I look for a change in volume per atom of 3.17 %, within 0.20 %, among 14 lead-doped crystals. Each candidate is calculated separately with PBE in VASP.

I start from the distances to the site's neighbours calculated earlier for each candidate.

```
candidate       crystal structure                      defect  mean distance to neighbours (Å)
ScTaMo4                     F-43m  Pb-doped, cell of 24 atoms                            3.187
MgCu4Sn                     F-43m  Pb-doped, cell of 24 atoms                            3.009
Au4SnBi                        R3  Pb-doped, cell of 24 atoms                            3.386
Ba3Na2SrLi2H12              P-4m2  Pb-doped, cell of 40 atoms                            2.284
Y3Sc2AlN6                    P3m1  Pb-doped, cell of 36 atoms                            2.461
Zr2Co2BiSb                    R3m  Pb-doped, cell of 24 atoms                            2.710
AlInSbP                      Pmm2  Pb-doped, cell of 32 atoms                            2.854
In6PN5                         Cm  Pb-doped, cell of 36 atoms                            2.377
La2AlGaO6                     R-3  Pb-doped, cell of 40 atoms                            2.263
InBi                       P4/nmm  Pb-doped, cell of 32 atoms                            3.405
Al4In4Sb3AsP4                 R3m  Pb-doped, cell of 32 atoms                            2.788
AlGaO3                        R3c  Pb-doped, cell of 40 atoms                            2.301
TaNbN2                       Pmma  Pb-doped, cell of 32 atoms                            2.441
InN                   zinc blende  Pb-doped, cell of 32 atoms                            2.247
```

My choice follows earlier results for lead-doped crystals, in which the change in volume per atom is mostly smaller where the distance to the site's neighbours is larger.

Starting with Pb-doped Y3Sc2AlN6: 1.95 %. Too low a result was obtained, and the next candidate, Pb-doped La2AlGaO6, was picked for its smaller distance to the site's neighbours of 2.263 Å. Its result is 4.83 %. Linear estimate: the target lies near a distance to the site's neighbours of 2.377 Å. The closest remaining candidate is Pb-doped In6PN5 (2.377 Å), which gives 1.17 %. The last two results, joined by a straight line, point to a distance to the site's neighbours of about 2.315 Å. I pick Pb-doped AlGaO3, at 2.301 Å, and get 3.21 %. This is the crystal I was looking for.